The question is which of these 11 crystals that contain nitrogen has a minimum direct gap of 1.8 eV, within 0.1 eV. The minimum direct gap is calculated with HSE06 in VASP 6.6.1, one candidate at a time. These runs start from structures that had already been relaxed with PBE. The table below gives the known mean atomic mass of each candidate.

| candidate | structure | mean atomic mass (u) |
|---|---|---|
| Si3N4 | P6_3/m | 20.04 |
| YIn2N3 | P-3m1 | 60.09 |
| TaNbN2 | Imm2 | 75.47 |
| YN | rock salt | 51.46 |
| MgSiN2 | P3m1 | 20.10 |
| Sc2AlIn2BN6 | Cm | 36.78 |
| Sc2GaInN4 | Cmmm | 41.31 |
| GaBPN | P3m1 | 31.38 |
| Y2ScAlN4 | R3m | 38.22 |
| ScAl3N4 | P3m1 | 22.74 |
| ScInN2 | R3m | 46.95 |

For crystals that contain nitrogen, earlier results link a higher mean atomic mass to a smaller minimum direct gap in most cases. This is used to pick the next candidate.

First up is Y2ScAlN4. Its minimum direct gap comes out at 2.3 eV.

The result is above the target, so I moved to a crystal with a higher mean atomic mass, namely ScInN2 at 46.95 u. It gives 1.8 eV.

That is within the tolerance, so this crystal is the one being looked for.